Finding the biaxial strain in the (010) plane that gives W3MoS8 (Imm2) a chosen minimum direct gap

Let me now determine at which biaxial strain in the (010) plane the minimum direct gap of W3MoS8 (Imm2) equals 1.497 eV to within 0.010 eV. I calculate it with GFN1-xTB, running tblite 0.8.0. I can only run the calculation at 0, +0.75, +1.5 and +2.25 %, so I will restrict the search to these settings.

The first run, at 0 %, gives 1.603 eV.

My first run used a setting at one end of the range, and the value came out too high. That leaves settings on one side only, so I try +1.5 % next, which gives 1.405 eV.

A linear estimate based on the last two runs points to about +0.80 %. At +0.75 %, the nearest available setting, the result is 1.502 eV.

That meets the target: at +0.75 % the value is 1.502 eV, and it took three runs.

Here I summarise all of the runs above, keeping the order in which I made them.

```json
[
  {"strain (%)": 0, "minimum direct gap (eV)": 1.603},
  {"strain (%)": 1.5, "minimum direct gap (eV)": 1.405},
  {"strain (%)": 0.75, "minimum direct gap (eV)": 1.502}
]
```